The question is at which thickness of a film with (11-20) faces the ionisation energy of GaP (wurtzite) reaches 5.99 eV, within 0.02 eV. Calculations with LDA in GPAW 26.7.0 are used to answer it. Calculations could be carried out only at the following settings: 3.8, 5.7, 7.7 and 9.6 Å.

Starting at 5.7 Å, the calculation yielded 5.86 eV. As the value is too low and the direction is not yet known, a second point was calculated at 9.6 Å. The result was 5.66 eV.

The last step went in the wrong direction. The next run was made on the other side, at 3.8 Å, and gave 5.99 eV. The target is thus met within the tolerance, and the search concludes.